Which biaxial strain in the (100) plane gives FeSe2 (Pnnm) a density of 7.285 g/cm³? We accept any result within 0.020 g/cm³. To find out, we run PET-MAD-S 1.6 calculations in UPET 0.3.1. Keep in mind that only a few settings are available. They are -2.4, -1.2, 0, +1.2 and +2.4 %.

At 0 %, the first calculation yields 7.160 g/cm³. The current value is too low. Here the physics helps, since stretching a crystal usually lowers its density. The next setting is therefore -1.2 %. It gives 7.277 g/cm³. This result is within the tolerance. No more runs are needed.